## MnNiP2S6 (C2): matching a target band gap by adjusting the biaxial strain in the (001) plane

For MnNiP2S6 (C2), we look for the biaxial strain in the (001) plane at which the band gap comes to 0.204 eV within 0.006 eV. All runs use vdW-DF-C09 and are done in SIESTA. The geometries used here come from an earlier relaxation with rev-vdW-DF2. Runs can be done at -2.4, -1.2, 0, +1.2 and +2.4 %, but not at any setting in between or beyond.

A first calculation at 0 % yields 0.235 eV. That is too high, and one run does not show which way to go, so a second run is made at −2.4 %. It gives 0.174 eV. From a straight line through the two latest results, the target should be reached at about −1.2 %. Running at −1.2 %, the nearest option, gives 0.206 eV. That is close enough to the target of 0.204 eV, so the search ends after three runs.